We look among 8 crystals of three elements for an elastic constant C12 of 28 GPa within 5 GPa, calculating one candidate after another with SevenNet-l3i5+D3(BJ) in SevenNet 0.13.0. From earlier calculations, the candidates have the following volumes per atom.

| candidate | volume per atom (Å³) |
|---|---|
| ScInO3 (R3c) | 12.37 |
| GaInAs2 (P3m1) | 25.75 |
| GaInSb2 (P3m1) | 31.68 |
| Zn2Al2Se5 (P-3m1) | 22.20 |
| HfGe5N8 (I-4) | 12.09 |
| ScInO3 (R3m) | 13.03 |
| GaInP2 (P3m1) | 22.78 |
| Sr3Nb2O8 (R-3m) | 15.88 |

The choice is guided by earlier results for crystals of three elements: a larger volume per atom mostly means a lower elastic constant C12.

First: ScInO3 (R3m), giving 153 GPa.

Too high. Next is GaInAs2, whose volume per atom is larger (25.75 Å³). Result: 38 GPa.

Too high, hence GaInSb2, with volume per atom 31.68 Å³, which is larger. It gives 31 GPa.

So this crystal is the one sought.